At which share of Hf replaced by Ti does the volume per atom of HfSe2 (P2_1/c) come to 20.68 Å³, within 0.10 Å³? Calculations with PBEsol in the unnamed code are used to answer this. No runs can be made at settings other than 0, 25, 50, 75 and 100 %.

The search begins at 100 %, which gives 20.15 Å³. Starting from an extreme setting gave a value that is too low. That leaves settings on one side only, and the next run, with 50 %, gives 21.18 Å³. Fitting a straight line to the last two results puts the target near 74 %. The run is made at 75 %, the nearest available setting, giving 20.72 Å³. The result lies close enough to the target of 20.68 Å³, so no further run is needed.